Which of 13 crystals of 5 elements has a transverse speed of sound of 4.910 km/s, within 0.100 km/s? The transverse speed of sound is calculated with PET-OMAD-S in UPET 0.3.1, one candidate at a time.

Known mean atomic mass of each candidate:

```
candidate      structure  mean atomic mass (u)
Cu2HgPbSeS3           Cc                    89
ZnCuAgSnTe4         Ama2                   108
Sr3Zn6Sb3As2P       P31m                    80
Mg2ZnCdHg2Te6       Pmm2                   116
Al2In2SbAs2P        Amm2                    73
Sc3Ta3AlGaN2        Amm2                    80
CsRbGeI5Br          Imm2                   112
TaNbW2C2N2          Pmm2                    87
TiSn3Te2Se2S4       C2/m                    79
ZnCuAgGeS4           I-4                    55
Zr2Hf2Si4Se3S       I4mm                    77
Y2Sc3Al3InN9        P31m                    35
Ga4In2SbAs3P2         P1                    76
```

In earlier results for crystals of 5 elements, mean atomic masses and transverse speeds of sound mostly move in opposite directions, a higher mean atomic mass going with a lower transverse speed of sound. This guides the choice. The first candidate is Sr3Zn6Sb3As2P, with a transverse speed of sound of 1.932 km/s. Too low. Next is Y2Sc3Al3InN9, whose mean atomic mass is lower (35 u). Result: 4.871 km/s. This crystal is therefore the answer, found after two runs.